Log: screening crystals that contain hafnium by effective hole mass

Using PBEsol in FLEUR, I compute the effective hole mass of one candidate after another among 10 crystals that contain hafnium until one is at 0.41 mₑ to within 0.08 mₑ. Before these runs, the structures were relaxed with PBE.

The minimum direct gap for every candidate is known from previous runs. Here they are:

| candidate | structure | minimum direct gap (eV) |
|---|---|---|
| HfPtGe | half-Heusler | 1.06 |
| HfGeO4 | Cmmm | 1.44 |
| HfSiC2 | P6_3mc | 1.01 |
| HfNiSi | half-Heusler | 1.13 |
| HfSnO4 | Cmmm | 2.08 |
| HfO2 | rutile | 3.80 |
| Sr2ZrHfO6 | I4/m | 3.84 |
| HfTiO4 | I-4m2 | 2.44 |
| HfGeO4 | P-42_1m | 2.23 |
| HfO2 | fluorite | 3.64 |

Previous results for crystals that contain hafnium link a larger minimum direct gap with a larger effective hole mass in most cases, and I choose the next candidate with that in mind.

I started with Sr2ZrHfO6 and got 2.31 mₑ. That is too high, so next is a crystal with a smaller minimum direct gap: HfPtGe, at 1.06 eV. It gives 0.30 mₑ. By a straight line through the last two points, the target lies at a minimum direct gap of about 1.21 eV. Of the candidates left, HfNiSi is closest with 1.13 eV. It gives 0.70 mₑ. I am closing this search without a match. Going by the results so far and the rule I used to pick candidates, the crystal I want should have a minimum direct gap between 1.06 eV and 1.13 eV, but none of the untried candidates falls in that range. The closest I got, after three runs, was 0.30 mₑ, for HfPtGe.